Screening crystals of space group P4/mmm for a chosen longitudinal speed of sound

Which of 9 crystals of space group P4/mmm has a longitudinal speed of sound of 6.494 km/s, within 0.040 km/s? I calculated the longitudinal speed of sound with MACE-MPA-0+D3(BJ) in MACE, one candidate at a time. I start from the mean nearest-neighbour distances obtained in earlier calculations, which the table below gives for each candidate.

```json
[
  {"candidate": "HfTiPb2O6", "mean nearest-neighbour distance (Å)": 2.15},
  {"candidate": "BaSr2Ti4PbO12", "mean nearest-neighbour distance (Å)": 2.13},
  {"candidate": "CaHfAl2O6", "mean nearest-neighbour distance (Å)": 1.97},
  {"candidate": "KLaHfSnO6", "mean nearest-neighbour distance (Å)": 2.20},
  {"candidate": "Ce3ZrO8", "mean nearest-neighbour distance (Å)": 2.31},
  {"candidate": "Cs2TaNbO6", "mean nearest-neighbour distance (Å)": 2.24},
  {"candidate": "Ti2SnPbO6", "mean nearest-neighbour distance (Å)": 2.13},
  {"candidate": "NaLaHf2O6", "mean nearest-neighbour distance (Å)": 2.20},
  {"candidate": "BaHfAl2O6", "mean nearest-neighbour distance (Å)": 2.00}
]
```

For crystals of space group P4/mmm, earlier results indicate that a larger mean nearest-neighbour distance mostly goes with a smaller value of longitudinal speed of sound, and I chose the candidates with this in mind.

For the first candidate, BaHfAl2O6, the longitudinal speed of sound is 6.570 km/s.

That is too high, so I turned next to a crystal with a larger mean nearest-neighbour distance: BaSr2Ti4PbO12, whose mean nearest-neighbour distance is 2.13 Å. It gives 7.244 km/s.

Here the result for BaSr2Ti4PbO12 went against the rule of thumb, away from the target. Since the mean nearest-neighbour distance does not settle it, the search continues. Since the result is too high, the next candidate has a larger mean nearest-neighbour distance. I chose Cs2TaNbO6 (2.24 Å), which gives 6.522 km/s.

This is the crystal sought, with a value that matches 6.494 km/s within the tolerance.